Density of states near the Fermi level across crystals that contain tungsten: locating a match

Here 12 crystals that contain tungsten are searched for a density of states near the Fermi level of 0.731 states/eV per atom, within 0.040 states/eV per atom. PBEsol runs in CP2K 2026.2 take them one after another. For each candidate, earlier calculations have already given the mean nearest-neighbour distance:

| candidate | structure | mean nearest-neighbour distance (Å) |
|---|---|---|
| WN | Cm | 2.0769 |
| Ta2W3 | Fmmm | 2.7403 |
| NiIrW4 | R-3m | 2.5249 |
| Ru3W | P6_3/mmc | 2.6740 |
| WP | wurtzite | 2.3915 |
| NbW | CsCl type | 2.7776 |
| TiWCN | R3m | 2.1181 |
| WSi4C5 | R3m | 1.9016 |
| WMo2 | CdI2 type | 2.7167 |
| AlRu2W | Heusler | 2.6299 |
| TaWCN | Pmm2 | 2.1847 |
| TaW2 | Fmmm | 2.7232 |

In earlier results on crystals that contain tungsten, mean nearest-neighbour distances and densities of states near the Fermi level mostly rise together: a larger mean nearest-neighbour distance, a higher density of states near the Fermi level. That guides the choice.

First up: Ru3W. Result: 1.022 states/eV per atom. To bring the value down, the next candidate has a smaller mean nearest-neighbour distance: NiIrW4 (2.5249 Å). It returns 1.009 states/eV per atom. Too high. A crystal with a smaller mean nearest-neighbour distance comes next: TaWCN, at 2.1847 Å. It gives 0.088 states/eV per atom. Joining the last two results by a straight line points to a mean nearest-neighbour distance of roughly 2.4222 Å. WP lies nearest with 2.3915 Å and yields 0.670 states/eV per atom. In total, four runs were made. Following the rule that guided the search, the results point to a mean nearest-neighbour distance between 2.3915 Å and 2.5249 Å. No untried candidate has a mean nearest-neighbour distance there. The closest one was WP, at 0.670 states/eV per atom. This ends the search without a match.